To find a crystal with a work function of 4.75 eV, within 0.08 eV, candidates from a set of 12 films with (100) faces that contain phosphorus are calculated one by one. The calculations use r2SCAN in VASP.

Earlier calculations give the mean nearest-neighbour distance for every candidate, as shown in the following table.

| candidate | crystal structure | film | mean nearest-neighbour distance (Å) |
|---|---|---|---|
| NbAsP(100) | C2/m | 11.9 Å | 2.446 |
| CrP2(100) | C2/m | 3.5 Å | 2.273 |
| B3P2N(100) | Imm2 | 4.5 Å | 1.657 |
| SrPd2P2(100) | I4/mmm | 6.3 Å | 2.479 |
| SrSnP(100) | P4/nmm | 8.6 Å | 2.631 |
| NiSi2P3(100) | Imm2 | 5.2 Å | 2.202 |
| KNi2Sb2P2(100) | Immm | 9.4 Å | 2.444 |
| ZrCuSiP(100) | P4/nmm | 3.6 Å | 2.371 |
| CoP(100) | Pnma | 12.5 Å | 2.170 |
| NbP2(100) | C2/m | 3.9 Å | 2.298 |
| P3N5(100) | Imm2 | 5.2 Å | 1.563 |
| GaRu2P(100) | P2_1 | 14.1 Å | 2.328 |

Among films with (100) faces that contain phosphorus, earlier results suggest that the work function mostly falls as the mean nearest-neighbour distance rises. The search uses this to choose the next candidate. P3N5(100) is calculated first, with a result of 6.36 eV. To bring the result down, the search picks a crystal with a larger mean nearest-neighbour distance: CoP(100) (2.170 Å). It gives 5.19 eV. Drawing a straight line through the last two points gives a mean nearest-neighbour distance of roughly 2.398 Å for the target, and the nearest remaining candidate, ZrCuSiP(100) (2.371 Å), yields 4.75 eV. With this result the search is complete. It took three runs in total.